Calculations with PBEsol, performed in GPAW, are used to find the thickness of a film with (110) faces that brings the band gap of CuInS2 (I-42d) to 0.56 eV within 0.03 eV. The geometries were not relaxed in these calculations but had been optimized earlier with PBE. The set of settings for which runs are possible is limited to 3.9, 5.9, 7.9 and 9.9 Å.

The initial run is performed at 3.9 Å and gives 1.43 eV. A value that was too high was obtained at the extreme setting used first, so that only one side of the range was left to be searched. The calculation with 7.9 Å gave 0.65 eV.

The previous step went in the right direction but not far enough. The next calculation is therefore performed further on, at 9.9 Å, and gives 0.57 eV. The result therefore agrees with the target of 0.56 eV within the tolerance, so no further runs were made. In total, three runs were required.